This section looks for a crystal among 11 crystals with the cubic perovskite structure whose Young's modulus is 71 GPa, within 8 GPa. Candidates are calculated one after another with PBEsol in VASP. For each candidate, the volume per atom is already known from earlier calculations:

| candidate | volume per atom (Å³) |
|---|---|
| KCaF3 | 17.2 |
| AlGaO3 | 9.6 |
| CsHgBr3 | 34.1 |
| CaSnO3 | 13.0 |
| LuCuO3 | 10.3 |
| RbNbO3 | 13.1 |
| RbCaF3 | 17.5 |
| MgTiO3 | 11.0 |
| NaCdF3 | 16.7 |
| ZrGeO3 | 13.7 |
| BaFeO3 | 11.9 |

For crystals with the cubic perovskite structure, earlier results suggest that the Young's modulus is mostly lower where the volume per atom is larger. Candidates are chosen with this in mind. Starting with MgTiO3, the calculation gives 237 GPa. That is too high, so a crystal with a larger volume per atom comes next: RbCaF3, with 17.5 Å³. It gives 72 GPa. With this result, the search has found its crystal.